Which of 15 crystals that contain hafnium has a mean nearest-neighbour distance of 2.0199 Å, within 0.0300 Å? This is answered by calculating the mean nearest-neighbour distance of one candidate at a time, with PET-OMat-S in UPET.

Each candidate's mean atomic mass was available from the start and is listed below.

| candidate | mean atomic mass (u) |
|---|---|
| HfTi3 (Pmmm) | 81 |
| HfPbN2 (P4/nmm) | 103 |
| Zr3HfN4 (Pm-3m) | 64 |
| Hf5NbCN5 (P3m1) | 89 |
| SrHfFe2O6 (R32) | 47 |
| Hf4SiN3 (P6_3/mmc) | 98 |
| Hf6Ga2Re (P-62m) | 155 |
| HfNb3N4 (Imm2) | 64 |
| Hf4Tl2Sn (Cmmm) | 177 |
| HfAlN2 (P-3m1) | 58 |
| Hf4CN3 (Pm-3m) | 96 |
| HfAg5Sn2 (Pmm2) | 119 |
| HfTiTaAl9 (Fmm2) | 54 |
| Hf2VO6 (P-3m1) | 56 |
| Hf3Nb3C2N4 (Cm) | 75 |

The choice of candidates is guided by earlier results for crystals that contain hafnium. In these, a higher mean atomic mass has mostly come with a larger mean nearest-neighbour distance.

Zr3HfN4 is calculated first, with a result of 2.2901 Å. That is above the target. The next candidate therefore has a lower mean atomic mass: SrHfFe2O6, at 47 u, which gives 2.0276 Å. The search stops here, since this crystal is the one that was looked for.